**The Young's modulus of crystals that contain boron and the search for a target value**

Search over 13 crystals that contain boron for a Young's modulus of 135 GPa within 9 GPa. Method: PET-OMat-S in UPET, one candidate per run.

The table lists the formation energy of every candidate, as known from earlier calculations.

```
candidate    structure  formation energy (eV/atom)
AlBAsN            Pmm2                     −0.2060
LaMo2B2         I4/mmm                     −0.1009
Ca3LiMgB3N6       R-3m                     −1.1138
MnFe3Co4B4        Amm2                     −0.2839
GaB3Sb4           Amm2                      0.3945
NbRuB            P-62m                     −0.4997
Ga2InBAs4         P3m1                     −0.0128
Al2B2P3N          P3m1                     −0.4393
Al3In2BN6           P1                     −0.8029
AlGaBN3           P3m1                     −0.7517
In4B4Sb5As3       Pmm2                      0.3226
AlMo2B2           Cmmm                     −0.4628
Fe2CoNiB2           Cm                     −0.2613
```

The choice is guided by earlier results for crystals that contain boron: a higher formation energy mostly means a lower Young's modulus.

For Al3In2BN6, tried first, the Young's modulus comes out at 274 GPa. Above the target, so a higher formation energy is needed: Fe2CoNiB2, at −0.2613 eV/atom, gives 280 GPa. Fe2CoNiB2 contradicts the rule of thumb, moving away from the target. The formation energy is not all that counts, and the search goes on. To come down, the search turns to a higher formation energy: GaB3Sb4 (formation energy 0.3945 eV/atom) yields 120 GPa. A straight line through the last two results puts the target at a formation energy of about 0.3330 eV/atom. Nearest among those left is In4B4Sb5As3 (0.3226 eV/atom), which gives 50 GPa. Against the rule of thumb, In4B4Sb5As3 lands further from the target. Formation energy alone does not decide, and the search goes on. With the result too low, the search moves to Ga2InBAs4, whose formation energy is −0.0128 eV/atom, a lower value. It yields 84 GPa. Too low. Next is AlBAsN, whose formation energy is lower (−0.2060 eV/atom). Result: 130 GPa. So this crystal is the one sought.